Searching among crystals of four elements for a given estimated Vickers hardness

Here the search runs over 12 crystals of four elements. The aim is an estimated Vickers hardness of 4.0 GPa, within 0.2 GPa, and each candidate is calculated separately with MACE-MPA-0 in MACE.

We begin from the bulk modulus of the candidates, available from earlier calculations and listed below.

<table>
<tr><th>candidate</th><th>bulk modulus (GPa)</th></tr>
<tr><td>In2BAsP2 (Imm2)</td><td>66.7</td></tr>
<tr><td>AlGaInSb3 (P-4m2)</td><td>47.1</td></tr>
<tr><td>Al2GaB3P6 (P3m1)</td><td>87.1</td></tr>
<tr><td>Al3GaIn2N6 (P1)</td><td>166.0</td></tr>
<tr><td>GaB2As2P (P3m1)</td><td>99.0</td></tr>
<tr><td>AlB2AsP2 (P3m1)</td><td>98.9</td></tr>
<tr><td>AlGa3P2N2 (Cm)</td><td>86.5</td></tr>
<tr><td>AlGaBP3 (C222_1)</td><td>88.3</td></tr>
<tr><td>AlGa3Sb3As (Cm)</td><td>50.8</td></tr>
<tr><td>Al3Ga2As3P2 (Cm)</td><td>83.0</td></tr>
<tr><td>GaIn4AsP4 (Imm2)</td><td>65.7</td></tr>
<tr><td>In5As2P2N (R3m)</td><td>65.8</td></tr>
</table>

For crystals of four elements, previous results indicate that the bulk modulus and the estimated Vickers hardness tend to rise together, those with a higher bulk modulus mostly having a higher estimated Vickers hardness. We use this to pick candidates.

The search starts with Al3GaIn2N6. Its estimated Vickers hardness is 13.6 GPa.

Since the value is too high, the next candidate is GaIn4AsP4, with a lower bulk modulus of 65.7 GPa. Its result is 4.3 GPa.

The result lies above the target. We therefore turn to a crystal with a lower bulk modulus, namely AlGa3Sb3As (50.8 GPa), and obtain 4.0 GPa.

With this, the crystal that matches the target of 4.0 GPa has been found.